Screening crystals that contain gallium for a target elastic constant C44

Among 13 crystals that contain gallium, we look for one with an elastic constant C44 within 5.0 GPa of 72.4 GPa. Calculations with PET-OMat-S in UPET are run for one candidate at a time. The table below lists the volume per atom of every candidate, taken from earlier calculations.

\begin{tabular}{lr}
\hline
candidate & volume per atom (Å³) \\
\hline
Al2GaB2N5 (R3m) & 9.01 \\
ErYGaCd (F-43m) & 24.15 \\
GaPb6Bi (R-3m) & 31.07 \\
Ga6BSb4As3 (R3m) & 25.63 \\
AlGa4As5 (R3m) & 23.76 \\
AlGa2P2N (P3m1) & 17.63 \\
GaBN2 (P3m1) & 8.81 \\
GaAl3N4 (P-43m) & 10.92 \\
ScAlGa3InN6 (R3) & 12.67 \\
Al4GaIn7N12 (P3m1) & 13.81 \\
CaGaNi2Si (I4mm) & 16.20 \\
GaCd3N (Pm-3m) & 20.20 \\
Ga2S3 (R-3c) & 18.77 \\
\hline
\end{tabular}

Among crystals that contain gallium, a larger volume per atom mostly goes with a lower elastic constant C44, according to earlier results. We use this to choose the next candidate.

The first candidate is Al4GaIn7N12, with an elastic constant C44 of 59.2 GPa. Too low. A smaller volume per atom should help, so the next candidate is ScAlGa3InN6, with a volume per atom of 12.67 Å³. It gives 75.8 GPa. This crystal meets the target of 72.4 GPa within the tolerance, so it is the one we wanted.